The task here is to find the biaxial strain in the (0001) plane at which the band gap of GaSe (R3m) comes to 0.397 eV, within 0.040 eV. We answer it by calculation with PBE+D3(BJ) in GPAW 26.7.0. Only a discrete set of settings can be examined here, namely -1.6, -0.8, 0, +0.8 and +1.6 %.

We begin at 0 % and obtain 0.787 eV. That lies above the target, but from one point we cannot yet tell the direction. A second run at -1.6 % gives 1.142 eV.

Drawing a straight line through the last two results, we expect the target at about +1.76 %. The closest setting we can use is +1.6 %. It gives 0.416 eV. This lies within the tolerance of the target, so the search ends after three runs.

It is useful to see the whole sequence at once, and the table below gives each run in the order in which it was made.

```
strain (%)  band gap (eV)
0                   0.787
-1.6                1.142
1.6                 0.416
```